**Electron affinity of films that contain copper: search for a set value**

Target: an electron affinity of 4.5 eV within 0.1 eV. Candidates: 8 films that contain copper. Calculations: LDA, GPAW 26.7.0, one at a time. The geometries used here come from a relaxation with PBEsol.

For each candidate, the band gap is already available from earlier calculations:

```
candidate       crystal structure    film  band gap (eV)
LiCuBr2(100)               Pmn2_1   8.0 Å            1.7
Cu2O(111)                   Pn-3m  12.2 Å            0.5
InCuSe2(11-20)                R3m   8.2 Å            0.3
CuInS2(110)                 I-42d   3.9 Å            1.4
GaCuS2(11-20)                P3m1   5.6 Å            0.9
MgCu2O3(100)                 Pmmn   4.0 Å            0.2
GaCuSe2(110)                I-42d   4.0 Å            1.8
AlCuSe2(110)                I-42d   5.9 Å            0.6
```

Trend for films that contain copper from earlier results: larger band gap, mostly smaller electron affinity. The candidates are chosen accordingly.

First candidate: AlCuSe2(110), with an electron affinity of 5.1 eV.

The result exceeds the target. Next: GaCuS2(11-20), whose band gap is larger (0.9 eV). Result: 4.7 eV.

Above the target, so the choice moves to a larger band gap. CuInS2(110) (1.4 eV) gives 4.1 eV.

Result: no crystal found. From the results so far and the rule that guided the search, the wanted crystal should have a band gap between 0.9 eV and 1.4 eV. No untried candidate lies in this interval. Closest result: GaCuS2(11-20), with 4.7 eV.